A target formation energy among crystals that contain cadmium

We have 10 crystals that contain cadmium. We want one with a formation energy of -0.6038 eV/atom, give or take 0.0500 eV/atom. Each candidate is calculated in turn with PBEsol in GPAW 26.7.0.

The candidates and their known mean atomic mass:

| candidate | structure | mean atomic mass (u) |
|---|---|---|
| Li4ZnCdCl8 | F-43m | 34.94 |
| Cd3CuSn2O8 | Pm | 54.73 |
| Li2CdSnPb2 | R3m | 109.90 |
| Mg2ZnCdTe4 | Cm | 92.10 |
| Cd4Te3Se | P-43m | 113.93 |
| CdFe2Co4Si | R-3m | 60.99 |
| ZnCdGeO4 | Imma | 44.92 |
| Cd3Pt3Sn2 | Pm | 144.99 |
| ZnCd3Sn2O8 | Pm | 54.86 |
| Cd7HgS8 | Cm | 77.75 |

For crystals that contain cadmium, mean atomic mass and formation energy tend to rise together. A higher mean atomic mass mostly means a higher formation energy. This trend steers the search.

We start with Cd4Te3Se. The result is -0.4170 eV/atom. Above the target, so we move to a lower mean atomic mass. Li2CdSnPb2 (109.90 u) yields -0.1552 eV/atom. Li2CdSnPb2 did not behave as the rule of thumb predicts. Its result is further from the target. The mean atomic mass is only part of the picture. We are above the target. We pick a crystal with a lower mean atomic mass. That is Cd7HgS8, with 77.75 u, and it gives -0.5880 eV/atom. So Cd7HgS8 is the answer: it gives -0.5880 eV/atom. The search used three runs.